Which of 9 crystals of space group Pmc2_1 has a mean nearest-neighbour distance of 2.30 Å, within 0.03 Å? The mean nearest-neighbour distance is calculated for one candidate at a time with PET-OMAD-S in UPET 0.3.1.

The mean atomic mass of every candidate is already known. The table lists it.

```
candidate  mean atomic mass (u)
ZrHfIn2                  124.84
Cu2BrCl                   60.61
Si3Ge                     39.22
CoNiSiGe                  54.59
HfWO5                     63.19
SiGeSn2N4                 49.27
LuNbSi2                   81.01
ZrWSi2                    82.81
ZrTiO4                    33.85
```

In earlier results for crystals of space group Pmc2_1, the mean atomic mass and the mean nearest-neighbour distance mostly rise together, so a higher mean atomic mass points to a larger mean nearest-neighbour distance. This rule informs the choice.

A first calculation for LuNbSi2 gives a mean nearest-neighbour distance of 2.55 Å. The result exceeds the target. We therefore turn to Cu2BrCl, whose mean atomic mass of 60.61 u is lower. Its value is 2.31 Å. The tolerance is satisfied. The search ends with this crystal.